## Finding a target effective hole mass among crystals of three elements

This part of the data set asks which of 11 crystals of three elements has an effective hole mass of 0.9 mₑ, within 0.1 mₑ. The effective hole mass is calculated for one candidate at a time with LAK in VASP. Before these calculations, all structures were relaxed with a different method, r2SCAN+D3(BJ). The following table collects the band gap of the candidates, as found in earlier calculations.

| candidate | band gap (eV) |
|---|---|
| GaInSe2 (R3m) | 1.25 |
| ZrHf4Se10 (C2/m) | 0.89 |
| ZnSn3O4 (Pmm2) | 0.57 |
| ScAlCl6 (R3) | 4.43 |
| SrPbF4 (P4/nmm) | 4.62 |
| CaPbF4 (P4/nmm) | 4.54 |
| Sb2Te2Se (P-1) | 0.33 |
| W2TeSe3 (C2/m) | 1.05 |
| GaInS3 (Cmc2_1) | 2.74 |
| Sn2Se3S (P2_1/m) | 1.27 |
| Sn3Se4S2 (P3m1) | 1.21 |

The choice of candidates is guided by earlier results for crystals of three elements. In these, a larger band gap has mostly come with a larger effective hole mass.

1. The search starts with Sn2Se3S, whose effective hole mass turns out to be 0.5 mₑ.
2. To bring the result up, the search picks a crystal with a larger band gap: GaInS3 (2.74 eV). It gives 0.8 mₑ.

It matches the target of 0.9 mₑ, so the search ends here.